### Finding the share of Te replaced by S that gives Bi2Sb2Te3Se3 (Cm) a chosen lattice parameter c

At which share of Te replaced by S does the lattice parameter c of Bi2Sb2Te3Se3 (Cm) come to 19.22 Å, within 0.04 Å? We determine this with PBE+D3(BJ) in VASP. Only the settings 0, 16.7, 66.7, 83.3 and 100 % are open to calculation.

A first calculation at 83.3 % gives 18.97 Å.

Since the result is too low and one run does not fix the direction, a second run follows at 16.7 %. It gives 19.50 Å.

A linear estimate from the last two runs places the target near 52 %. We run at 66.7 %, the closest setting available, and obtain 19.21 Å.

This lies within the tolerance of the target, so the search ends.